### Finding the share of As replaced by P at which GaAs (zinc blende) reaches a target mean nearest-neighbour distance

At which share of As replaced by P does the mean nearest-neighbour distance of GaAs (zinc blende) reach 2.40 Å, within 0.01 Å? Calculations with PBE in VASP 6.6.1 should answer this. Keep in mind that runs are restricted to 0, 25, 50, 75 and 100 %.

We start at 25 % and get 2.44 Å. That is too high. One run alone does not tell which way to go, so the next is at 50 %. It gives 2.42 Å. A linear estimate from the last two points puts the target near 75 %. We run the closest available setting, 75 %, and get 2.40 Å. Close enough to the target of 2.40 Å. The search ends after three runs.